Search of crystals of space group Fm-3m for a set value of density of states near the Fermi level

The aim is to find which of 8 crystals of space group Fm-3m has a density of states near the Fermi level of 0.765 states/eV per atom, to within 0.020 states/eV per atom. The density of states near the Fermi level is calculated with revPBE in Quantum ESPRESSO, one candidate at a time. The geometries were taken from an earlier relaxation with PBEsol.

The table below gives the known mean atomic mass of each candidate.

```
candidate   mean atomic mass (u)
Ba2NiWSe6                     99
Cs2MnTlH6                     53
InW3                         167
Ba2NiWS6                      71
Cs2MnTlF6                     64
Ba2CaOsO6                     60
Cs2MnTlCl6                    74
InSn3                        118
```

Previous work on crystals of space group Fm-3m shows that a higher mean atomic mass usually goes with a higher density of states near the Fermi level. Within crystals of space group Fm-3m, this serves as a guide when choosing which candidate to calculate.

1. The first candidate is Ba2NiWSe6, with a density of states near the Fermi level of 0.663 states/eV per atom.
2. This is too low, so the next candidate has a higher mean atomic mass: InSn3, with 118 u. It gives 0.586 states/eV per atom.
3. This goes against the rule of thumb: InSn3 lies further from the target, showing that mean atomic mass is not the whole story. The search goes on. Since the result falls short of the target, InW3 is chosen next for its higher mean atomic mass of 167 u. Its value is 0.760 states/eV per atom.

This crystal matches the target within the tolerance and is the one sought.